Finding the pressure that gives Pt2Si (I4/mmm) a chosen lattice parameter c

At which pressure does the lattice parameter c of Pt2Si (I4/mmm) come to 5.891 Å, within 0.006 Å? This is answered with PBE in Quantum ESPRESSO. Values can be obtained at 0, 2.5, 5 and 10 GPa, but not in between.

A first run is made at 0 GPa. The result is 6.010 Å. The next run uses 5 GPa and gives 5.948 Å. This choice follows from the last result, which was too high, and from the fact that pressure usually shortens the lattice parameters. By a linear estimate from the last two runs, the target lies at about 9.6 GPa. The next run is at 10 GPa, the closest setting. It gives 5.892 Å. The result is close enough to the target. The search took three runs.

The table that follows summarises the runs. Their order is the order of calculation.

| pressure (GPa) | c (Å) |
|---|---|
| 0 | 6.010 |
| 5 | 5.948 |
| 10 | 5.892 |